### Screening crystals that contain fluorine for maximum zone-centre phonon frequency without LO shift

The aim is a crystal among 11 crystals that contain fluorine whose maximum zone-centre phonon frequency without LO shift is 1358.8 cm⁻¹, within 30.0 cm⁻¹. The maximum zone-centre phonon frequency without LO shift is obtained with SevenNet-l3i5+D3(BJ) in SevenNet 0.13.0 for one candidate after another. Earlier calculations give the volume per atom for every candidate, as listed below.

```
candidate	volume per atom (Å³)
LiLaH2F2 (R3m)	12.358
La2Lu2N3F3 (Pm)	15.525
Sr2SnPbF8 (P4mm)	16.498
Li2TaOF5 (P3_1)	10.986
YTaBr7F (P1)	31.476
Li2BiF5 (I4/m)	15.205
LiScH2F2 (R3m)	10.386
Cd3Br4F2 (I4/mmm)	30.757
KYI2F2 (R3m)	27.259
LiCd5O3F5 (R3m)	15.317
CsRbF2 (P4/mmm)	22.170
```

Among crystals that contain fluorine, a larger volume per atom has mostly gone with a lower maximum zone-centre phonon frequency without LO shift in earlier results. The search uses this to pick the next candidate.

First, Sr2SnPbF8 is calculated: 450.1 cm⁻¹.

Since the value is below the target, LiScH2F2 is chosen for its smaller volume per atom of 10.386 Å³. Its result is 1378.0 cm⁻¹.

This crystal satisfies the target, and no further candidates are needed.